**Fermi velocity of AlNi2Ag (P3m1) as a function of biaxial strain in the (10-10) plane**

PBE calculations in VASP locate the biaxial strain in the (10-10) plane that gives AlNi2Ag (P3m1) a Fermi velocity of 2.59 ×10⁵ m/s, within 0.01 ×10⁵ m/s. We can run calculations only at -3.6, -2.4, -1.2 and 0 %.

A first calculation at 0 % returns 2.51 ×10⁵ m/s. The search opens at the extreme end of the range, and the result there is too low. That leaves settings on one side only. We run −2.4 % next and obtain 2.56 ×10⁵ m/s.

From the last two runs, a linear estimate gives about −3.8 %. The closest setting is −3.6 %, and it gives 2.59 ×10⁵ m/s. The result lies within the tolerance, which ends the search after three runs.